Which of 12 crystals of space group P3m1 has a minimum optical phonon frequency of 65 cm⁻¹, within 3 cm⁻¹? I calculated the minimum optical phonon frequency with PET-OMat-S in UPET, one candidate at a time.

The table below lists the bulk modulus of each candidate, taken from earlier calculations.

```
candidate     bulk modulus (GPa)
Al4In4Sb5As3                  46
Zn5Hg3Te8                     38
Ga3CoCu                      111
GaAlAs2                       63
Hg6TeSeS4                     43
Mn5HgTe4Se2                   35
NbSi3C4                      195
Ni2CuIr3                     243
AlCuIr                       169
Si4Ge5Pb2C                    53
Sn2PbC3                      106
Si3GeSn2                      54
```

Among crystals of space group P3m1, earlier results show that those with a higher bulk modulus mostly have a higher minimum optical phonon frequency. I used this to guide the choice.

I started with Ga3CoCu, which gives 117 cm⁻¹.

The result lies above the target, so the next candidate was Zn5Hg3Te8, with a lower bulk modulus of 38 GPa. Its result is 15 cm⁻¹.

The linear estimate from the last two results is a bulk modulus of about 74 GPa. Among the remaining crystals, GaAlAs2 with 63 GPa is nearest, and its result is 63 cm⁻¹.

So this is the crystal that the search was meant to find, reached after three runs.